# Search for the biaxial strain in the (0001) plane that gives Nb2PbO6 (R3) the wanted volume per atom

Here the question is at what biaxial strain in the (0001) plane the volume per atom of Nb2PbO6 (R3) comes to 13.58 Å³ within 0.02 Å³, and it is answered by PBEsol calculations run in VASP 6.6.1. At 0, +0.5, +1 and +1.5 %, and at no other setting, runs could be performed.

The first run, at 0 %, gives 13.46 Å³. So far the result is too low, and stretching a crystal usually gives it more volume. The search therefore moves to +1 %, where the value is 13.72 Å³. Next, +0.5 % is chosen as the available setting nearest to +0.46 %, where a straight line through the last two results meets the target. It gives 13.59 Å³. This meets the target: at +0.5 % the value is 13.59 Å³, after three runs in total.